The target is an elastic constant C12 of 116 GPa for InAlN2 (R3m), with a tolerance of 3 GPa. The biaxial strain in the (0001) plane is varied, and each setting is calculated with PBEsol in Quantum ESPRESSO 7.5. Only the values -3, -1.5, 0, +1.5 and +3 % can be sampled in the calculations.

The search begins at 0 %, which gives 102 GPa. The value is too low. A second run, at +3 %, is needed to see which way to go. It gives 75 GPa. From a straight line through the last two points, the target lies at about -1.6 %. The run at -1.5 % gives 117 GPa. This meets the target of 116 GPa within the tolerance. The search ends.

The following table gives all runs above, in the sequence in which they were made.

| strain (%) | C12 (GPa) |
|---|---|
| 0 | 102 |
| 3 | 75 |
| -1.5 | 117 |